# The biaxial strain in the (001) plane needed for a target density in HfGeO4 (Cmmm)

We want the biaxial strain in the (001) plane at which HfGeO4 (Cmmm) has a density of 7.74 g/cm³, to within 0.02 g/cm³. To find it we run WC in SIESTA 5.4.2 at several settings. Calculations can be done at 0, +1, +2 and +3 %, and at no other setting.

Our first setting is +2 %. It gives 7.64 g/cm³. The current result is too low. It helps to recall that stretching a crystal usually lowers its density. Following that, we moved to 0 %, with a result of 7.85 g/cm³. From the last two runs, a straight line predicts the target at roughly +1.0 %. The nearest setting on offer is +1 %. It yields 7.75 g/cm³. That is close enough to 7.74 g/cm³ to count, so the search ends after three runs.